Which of the sheets that contain molybdenum has the wanted ionisation energy

So here's the problem: of 13 sheets that contain molybdenum, which one has an ionisation energy of 7.7 eV, to within 0.1 eV? We'll compute the ionisation energy one candidate at a time, with rVV10 in the unnamed code. We can start from what earlier calculations tell us, namely the mean nearest-neighbour distance of each candidate:

```json
[
  {"candidate": "WMoTe3S", "form": "2 layers", "mean nearest-neighbour distance (Å)": 2.598},
  {"candidate": "WMoSe4", "form": "2 layers", "mean nearest-neighbour distance (Å)": 2.569},
  {"candidate": "Mo5Te2Se8", "form": "2 layers", "mean nearest-neighbour distance (Å)": 2.590},
  {"candidate": "WMoO6", "form": "2 layers", "mean nearest-neighbour distance (Å)": 1.791},
  {"candidate": "WMoTe2S2", "form": "2 layers", "mean nearest-neighbour distance (Å)": 2.544},
  {"candidate": "MoSe2", "form": "single layer", "mean nearest-neighbour distance (Å)": 2.568},
  {"candidate": "MoTe4Br", "form": "2 layers", "mean nearest-neighbour distance (Å)": 2.811},
  {"candidate": "WMoTe4", "form": "4 layers", "mean nearest-neighbour distance (Å)": 2.765},
  {"candidate": "MoO3", "form": "2 layers", "mean nearest-neighbour distance (Å)": 1.777},
  {"candidate": "ZnMoO4", "form": "2 layers", "mean nearest-neighbour distance (Å)": 1.853},
  {"candidate": "MoTe2", "form": "4 layers", "mean nearest-neighbour distance (Å)": 2.764},
  {"candidate": "MoTeSe", "form": "single layer", "mean nearest-neighbour distance (Å)": 2.640},
  {"candidate": "MoSeS", "form": "4 layers", "mean nearest-neighbour distance (Å)": 2.477}
]
```

For sheets that contain molybdenum, the mean nearest-neighbour distance and the ionisation energy have mostly moved in opposite directions in earlier results: a larger mean nearest-neighbour distance, a lower ionisation energy. That tells us where to look next.

1. So we try MoO3 first, and the ionisation energy is 8.5 eV.
2. The value is above the target, so we move to ZnMoO4, with its larger mean nearest-neighbour distance of 1.853 Å. It gives 7.7 eV.

This is close enough to the target of 7.7 eV, so the search can stop with this crystal.